# Searching among films with (010) faces for a crystal with a chosen ionisation energy

Calculations at the SCAN level in VASP 6.6.1 are used here to find, one by one, which of 14 films with (010) faces has an ionisation energy of 6.1 eV, within 0.1 eV. The crystal structures used here had been relaxed beforehand with r2SCAN. Earlier calculations already provide band gap for all candidates, summarised in this table.

```
candidate        crystal structure              film  band gap (eV)
Ag4TeSe(010)                    Pc             8.7 Å            0.7
In3SbAsP(010)                   Cm             6.5 Å            0.6
SiSn(010)                     Imm2  11.1 Å, H-capped            0.9
V2CdO6(010)                   C2/m             5.4 Å            2.9
MgZnO2(010)                 Pmc2_1            16.8 Å            2.1
CaH2(010)                     Pnma             3.5 Å            4.1
AlIn2AsP2(010)                  Cm             8.2 Å            1.7
Cd2HgTe2S(010)                Imm2             8.9 Å            1.1
Sn2Pb3S5(010)                 C2/m            11.7 Å            1.4
Ag2SO4(010)                   Fddd            14.2 Å            1.6
Ge2SiN4(010)                P2_1/m             7.6 Å            1.2
Al6SbAs3P2(010)                 Cm             6.1 Å            1.1
InAgS2(010)                 Pna2_1            16.3 Å            1.3
B3SbAs2(010)                  Imm2            10.5 Å            0.2
```

Guiding the choice is a rule from earlier results for films with (010) faces: a larger band gap mostly comes with a higher ionisation energy.

Starting with Ag2SO4(010), the calculation gives 6.4 eV. Since the result is too high, InAgS2(010) is chosen next for its smaller band gap of 1.3 eV, and it gives 6.0 eV. Being within the tolerance, this crystal concludes the search.